How to find the biaxial strain in the (10-10) plane that gives Si (P6_3/mmc) a wanted volume per atom

Here we search for the biaxial strain in the (10-10) plane that gives Si (P6_3/mmc) a volume per atom of 20.05 Å³, with a tolerance of 0.03 Å³, by running LAK calculations in VASP. Runs are available at -1, -0.5, 0, +0.5 and +1 % and at no other settings.

To begin, we try 0 %. The result is 20.37 Å³. A value that is too high can be corrected with some basic physics: stretching a crystal usually gives it more volume. So we move to -1 %. This gives 20.05 Å³. This lies within the tolerance, so we are done.